# Locating a target Debye temperature among crystals that contain antimony

The aim was to find which of 16 crystals that contain antimony has a Debye temperature of 325.2 K to within 7.0 K. Candidates were calculated one after another with UPET at the PET-OMAD-S level.

For each candidate, the mean atomic mass is already known and is given in the table below.

| candidate | structure | mean atomic mass (u) |
|---|---|---|
| Al4Sb3As | P-43m | 68.5 |
| Ga2In4Sb3P3 | P3m1 | 88.1 |
| Al3SbAs2 | I-4m2 | 58.8 |
| Cu2BiSb | P-6m2 | 114.5 |
| Sr3SbN | Pm-3m | 79.7 |
| In2SbAs | Pmn2_1 | 106.6 |
| Al6SbAs3P2 | Cm | 47.5 |
| ZnAlSbTe | R3m | 85.4 |
| Ca4Li4SbAs2P | Fmm2 | 40.9 |
| ZnSiSb2 | P3m1 | 84.2 |
| Ga6Sb5P | Cm | 88.2 |
| TaNbSb2 | Pc | 129.3 |
| Al5SbAs2P2 | R3m | 46.8 |
| Ga3Sb2As | P3m1 | 87.9 |
| Ag2Sb | R-3m | 112.5 |
| GaBSbAs | Immm | 69.3 |

The choice of the next candidate was based on earlier results for crystals that contain antimony, according to which a higher mean atomic mass is mostly accompanied by a lower Debye temperature. The calculation for ZnSiSb2, chosen as the first candidate, yielded 215.8 K. Since the value fell short of the target, Ca4Li4SbAs2P, with a lower mean atomic mass of 40.9 u, was calculated next, yielding 345.5 K. According to a linear estimate, the target corresponded to a mean atomic mass of about 47.7 u. The next candidate was Al6SbAs3P2 (47.5 u), which gave 377.9 K. Contrary to expectation, the value obtained for Al6SbAs3P2 lies further from the target, showing that the mean atomic mass alone does not govern the outcome. The search was continued. Since the value exceeded the target, GaBSbAs, with a higher mean atomic mass of 69.3 u, was calculated next, yielding 257.7 K. A straight line through the last two results put the target at a mean atomic mass of about 57.1 u. Of the candidates left, Al3SbAs2 came nearest, at 58.8 u, and gave 326.2 K. Since this result lies within the tolerance, the search was concluded with this crystal.